The task is to identify which of 12 films that contain strontium has an ionisation energy of 4.747 eV, within 0.100 eV. The ionisation energy is calculated for one candidate at a time with r2SCAN in GPAW 26.7.0.

The candidates and their band gap, as obtained in earlier calculations, are listed in the table below.

| candidate | crystal structure | film | band gap (eV) |
|---|---|---|---|
| SrBrF(100) | P4/nmm | 6.3 Å | 4.4 |
| SrTe(110) | rock salt | 11.9 Å | 1.8 |
| BaSrO2(11-20) | P-6m2 | 9.1 Å | 1.3 |
| Sr2SeS(110) | P4/mmm | 9.3 Å | 2.9 |
| Sr3As4(010) | Fdd2 | 4.4 Å | 1.3 |
| SrAgSF(100) | P4/nmm | 4.0 Å | 1.6 |
| Sr2Au2AsP(11-20) | P-6m2 | 11.0 Å | 0.2 |
| SrAgAs(11-20) | P6_3/mmc | 8.9 Å | 0.5 |
| SrF2(111) | fluorite | 16.6 Å | 7.2 |
| SrCaOsH6(110) | F-43m | 5.2 Å | 2.5 |
| SrSe(110) | rock salt | 8.8 Å | 2.4 |
| SrZrO2(11-20) | R3m | 5.5 Å | 0.2 |

The selection relies on a trend seen in earlier results for films that contain strontium: those with a larger band gap mostly have a higher ionisation energy.

The initial candidate is BaSrO2(11-20), which gives 2.163 eV. Since the result falls short of the target, the next candidate should have a larger band gap. This is SrBrF(100) (4.4 eV), which gives 5.668 eV. A linear estimate from the last two results places the target near a band gap of 3.6 eV. The closest remaining candidate is Sr2SeS(110), at 2.9 eV. Its result is 4.739 eV. The crystal sought has thus been found after three runs.